Question: which of these 13 crystals of space group P3m1 reaches a mean nearest-neighbour distance of 1.99 Å, within 0.03 Å? I answer it by calculating candidates one by one with r2SCAN in the unnamed code. Known in advance is the mean atomic mass of each candidate, as follows.

| candidate | mean atomic mass (u) |
|---|---|
| Ge7Sn | 78.4 |
| Ge9Sn4Pb3 | 109.4 |
| YGa2BN4 | 36.9 |
| Al5GaSb6 | 77.9 |
| NbVBC | 41.7 |
| Cu2AgIr | 106.8 |
| Ag2RhIr | 127.7 |
| Ga3InP4 | 56.0 |
| TiNbGe | 71.1 |
| In6PN5 | 65.8 |
| WSiC2 | 59.0 |
| Zn2CdHgS4 | 71.5 |
| AlIn2Sb2As | 95.8 |

Earlier results for crystals of space group P3m1 show that those with a higher mean atomic mass mostly have a larger mean nearest-neighbour distance. I use this to choose the next candidate.

1. The first candidate is Ge7Sn. Its mean nearest-neighbour distance is 2.48 Å.
2. Too high. I move to a lower mean atomic mass and choose NbVBC (41.7 u), which gives 1.97 Å.

That matches the target of 1.99 Å within the tolerance, so I stop here.